Matching a specified density among crystals that contain tellurium

Objective: identify which of 11 crystals that contain tellurium has a density of 6.28 g/cm³, within 0.10 g/cm³. The density is calculated for one candidate at a time with AM05 in VASP.

For guidance, the previously known mean atomic mass of each candidate is listed.

| candidate | structure | mean atomic mass (u) |
|---|---|---|
| CdTe | zinc blende | 120 |
| BeTe | zinc blende | 68 |
| GeTe | R3m | 100 |
| FeTe | rock salt | 92 |
| Zn3CdTe2S2 | Cmm2 | 78 |
| PbBi2Te4 | I-4m2 | 162 |
| ZnTe | zinc blende | 96 |
| Zn3Te2Se | P3m1 | 88 |
| TaNbTe8 | P422 | 129 |
| MgTe | zinc blende | 76 |
| BeCu3Te4 | P-43m | 89 |

In earlier results for crystals that contain tellurium, crystals with a higher mean atomic mass mostly also had a higher density, and this is used to direct the search.

For ZnTe, the first crystal calculated, the density comes out as 5.68 g/cm³. The value is too low. GeTe, with its higher mean atomic mass of 100 u, is calculated next and yields 6.31 g/cm³. This is the crystal that was looked for. No further candidates are examined.